I looked for a band gap of 2.21 eV, within 0.07 eV, among 8 crystals that contain sulfur. Each candidate was calculated in turn, using PBE in SIESTA. The structures were relaxed with r2SCAN before these calculations.

These are the known mean atomic masses of the candidates:

| candidate | mean atomic mass (u) |
|---|---|
| HfP2S6 (Fdd2) | 48.09 |
| Li2SO4 (P2_1/c) | 15.71 |
| HfSnS4 (I-4m2) | 70.91 |
| AlAgS2 (I-42d) | 49.74 |
| Zn2SeS (P3m1) | 60.45 |
| InAgS2 (I-42d) | 71.70 |
| Pb5Se4S (Immm) | 138.39 |
| Zr2As3PS12 (Pm) | 45.72 |

I chose by mean atomic mass. In earlier results for crystals that contain sulfur, crystals with a higher mean atomic mass mostly have a smaller band gap.

HfSnS4 came first, with a result of 0.86 eV.

That is too low, so I picked a crystal with a lower mean atomic mass: HfP2S6, at 48.09 u. It gave 2.33 eV.

From the last two results, a linear estimate suggests a mean atomic mass of about 49.95 u. So I ran AlAgS2, whose mean atomic mass of 49.74 u is closest. That gave 2.21 eV.

This one fits, so I stopped here.